Young's modulus across crystals that contain lithium: progress toward a match

We set out to find which of 9 crystals that contain lithium has a Young's modulus of 95.60 GPa, within 3.00 GPa, calculating the Young's modulus with MACE-MPA-0 in MACE for one candidate at a time.

Previous calculations provide the formation energy for all candidates, which are summarised in the table that follows.

| candidate | formation energy (eV/atom) |
|---|---|
| LiAlGe (half-Heusler) | -0.2625 |
| LiPO2 (R-3m) | -1.1307 |
| Li4Ge3SnN4O4 (P1) | -1.1924 |
| LiNi2Sn (Heusler) | -0.2835 |
| LiYHf2O6 (P4/mmm) | -3.2618 |
| Li3Cu5O4 (C2) | -1.0018 |
| CsLi6BiO6 (R-3m) | -1.7750 |
| Ba2LiReO6 (Fm-3m) | -2.4726 |
| Li4Zn4AsP3 (P-43m) | -0.5433 |

Within crystals that contain lithium, earlier results show the formation energy and the Young's modulus moving in opposite directions for the most part, with a higher formation energy mostly meaning a lower Young's modulus, and this informed the order of the search.

A first calculation, for Li4Ge3SnN4O4, yielded a Young's modulus of 125.91 GPa. The result was too high. We therefore chose a candidate with a higher formation energy, LiNi2Sn with -0.2835 eV/atom, and obtained 96.87 GPa. This brought the search to an end after two runs: LiNi2Sn gives 96.87 GPa, as close to 95.60 GPa as required.